The task is to find which of 15 crystals that contain sulfur has a density of 4.252 g/cm³, within 0.200 g/cm³. The density is calculated for one candidate at a time with HSE06 in the unnamed code.

The candidates and their known mean atomic mass are listed below.

```
candidate                  mean atomic mass (u)
BaS (rock salt)                            84.7
BaTiS3 (P4mm)                              56.3
TiPbS3 (cubic perovskite)                  70.2
LaS (rock salt)                            85.5
ZnS (wurtzite)                             48.7
CdS (zinc blende)                          72.2
Pb2SeS (P4/mmm)                           131.4
CaTiS3 (I4/mcm)                            36.8
Ca2Ti2S5O (Fmm2)                           35.2
MgS (NiAs type)                            28.2
HfS2 (P4_2/nmc)                            80.9
BaTi2PbS6 (P4/mmm)                         63.3
Ca2Ti2SO5 (Fmm2)                           28.8
KInP2S7 (C2)                               40.0
ZnS (rock salt)                            48.7
```

Earlier results for crystals that contain sulfur show that those with a higher mean atomic mass mostly have a higher density. This guides the choice of candidates.

The search begins with ZnS (wurtzite), which gives 4.049 g/cm³. This is below the target, so a crystal with a higher mean atomic mass is taken next: BaTiS3, with a mean atomic mass of 56.3 u. It gives 4.173 g/cm³. The result agrees with the target of 4.252 g/cm³ within the tolerance, and this crystal is therefore the one that was sought.